The aim is to set the biaxial strain in the (001) plane so that Sr3Mo2O7 (I4/mmm) reaches a mean nearest-neighbour distance of 2.1248 Å, to within 0.0005 Å. Calculations with PET-OMAD-S in UPET 0.3.1 are used for this. Bear in mind that the runs are limited to -2, -1, 0, +1 and +2 %.

To begin, we take 0 %. This yields 2.1202 Å. So far the value is too low. Since stretching a crystal usually moves its atoms apart, the search moves to +2 %. The result is 2.1261 Å. Since the target falls between the values at 0 % and +2 %, we pick +1 % next. It yields 2.1249 Å. The result falls within the tolerance. No further runs are needed. Between the runs, interpolation gives about +0.98 % for exactly 2.1248 Å.